### Target minimum direct gap in crystals that contain nitrogen

The search looks among 12 crystals that contain nitrogen for one with a minimum direct gap of 2.607 eV ± 0.100 eV. Candidates are calculated one by one with PBE0@PBE in GPAW. Before the property calculations, each structure was relaxed with PBEsol. Known values of mean atomic mass for all candidates:

| candidate | mean atomic mass (u) |
|---|---|
| AlGa3In2N6 (P3m1) | 45.82 |
| AlGa2BN4 (P-42m) | 29.16 |
| RbInH8N4 (P4/n) | 18.88 |
| Al2InBN4 (Cm) | 29.45 |
| Al2AsN (Cm) | 35.72 |
| Ca4SbBr2N (I-4m2) | 56.99 |
| AlIn3N4 (P-43m) | 53.43 |
| AlN (wurtzite) | 20.49 |
| YGa4InN6 (P3m1) | 47.22 |
| Li4NCl (R-3m) | 12.87 |
| Si2PbN4 (Pm) | 45.63 |
| AlGa2N3 (Immm) | 34.74 |

The search draws on a trend seen earlier for crystals that contain nitrogen: a higher mean atomic mass mostly comes with a smaller minimum direct gap.

Candidate 1, RbInH8N4, yields 4.776 eV. Too high. Next is Si2PbN4, whose mean atomic mass is higher at 45.63 u. Result: 2.628 eV. The search therefore ends: this is the crystal sought.